# Finding the biaxial strain in the (001) plane at which BaNbO3 (cubic perovskite) reaches a target volume per atom

We now ask at which biaxial strain in the (001) plane the volume per atom of BaNbO3 (cubic perovskite) reaches 13.402 Å³, to within 0.030 Å³, and we answer this with calculations using PBEsol in Quantum ESPRESSO 7.5. The calculations, however, can be carried out only at -3, -2, -1 and 0 %, so any answer has to come from among these settings.

We begin at 0 %, where the calculation yields 13.573 Å³.

We know that stretching a crystal usually gives it more volume. With the current value too high, this points us toward -2 %, and the run there gives 13.198 Å³.

A linear estimate from the last two runs places the target near -0.9 %. The nearest setting we can use is -1 %, and there the calculation gives 13.384 Å³.

That falls within the tolerance, so no further runs are needed, and the search is complete after three runs.